The biaxial strain in the plane normal to [001] required for a prescribed pressure in RhGe (Pnma)

The aim is to find the biaxial strain in the plane normal to [001] at which the pressure of RhGe (Pnma) equals 2.1 GPa to within 0.1 GPa. I use PBEsol calculations carried out with the unnamed code. The settings available to me were -2.14, -1.52, -1.37, +0.35 and +0.55 %, and I have no results in between.

My first run, at +0.55 %, gives -0.8 GPa. At this point my result was too low. It is known that stretching a crystal lowers the pressure in it, so the next setting I chose was -1.37 %, and it yielded 2.1 GPa. The result agrees with 2.1 GPa within the tolerance, which concluded the search. In total I made two runs.